For MgO (rock salt), the thickness of a film with (001) faces was sought at which the electron affinity equals 1.841 eV to within 0.020 eV, using CP2K 2026.2 with PBE+D4. The crystal structures used here had previously been relaxed with PBE. Of all conceivable settings, runs are possible only at 4.3, 8.5, 12.8 and 17 Å.

The search was started at 17 Å, where a value of 1.421 eV was obtained. A value that was too low was obtained with the first run, which used an extreme setting. Settings on one side only are left to be tried. 12.8 Å was run next and yielded 1.462 eV. This moved towards the target without reaching it. Continuing in the same direction, 8.5 Å gave 1.563 eV. The change was in the right direction but insufficient, and 4.3 Å was therefore tried next, yielding 1.834 eV. This is within the tolerance of the target, and the search was ended after four runs.